Determination of the biaxial strain in the (001) plane at which SiGe3 (C2/m) attains a target density

The aim was to find the biaxial strain in the (001) plane for which the density of SiGe3 (C2/m) equals 4.665 g/cm³ to within 0.010 g/cm³. To this end, PBEsol calculations were run with GPAW. Calculations can be performed only at the following settings: -3, -2, -1 and 0 %.

The starting point was -2 %, for which 4.736 g/cm³ was found. So far the result is too high. It is known that stretching a crystal usually lowers its density. Accordingly, 0 % is chosen as the next setting, and 4.609 g/cm³ is obtained. The last two results, joined by a straight line, place the target at about -0.9 %. At -1 %, the nearest setting available, 4.672 g/cm³ was obtained. This lies within the tolerance, and the search is ended.